**Adjusting biaxial strain in the (001) plane to reach a target volume per atom for TiNbN2 (P4/mmm)**

This section determines the biaxial strain in the (001) plane for which the volume per atom of TiNbN2 (P4/mmm) is 9.92 Å³ within 0.02 Å³. All runs use mBEEF in VASP. Runs are available at -1.6, -0.8, 0, +0.8 and +1.6 % and at no intermediate or further settings.

The first calculation is done at 0 % and gives 10.05 Å³. So far the result is too high. From physics, stretching a crystal usually gives it more volume. Accordingly, -0.8 % was run next, and it gave 9.93 Å³. This meets the target within the tolerance. The search stops here, with two runs made in total.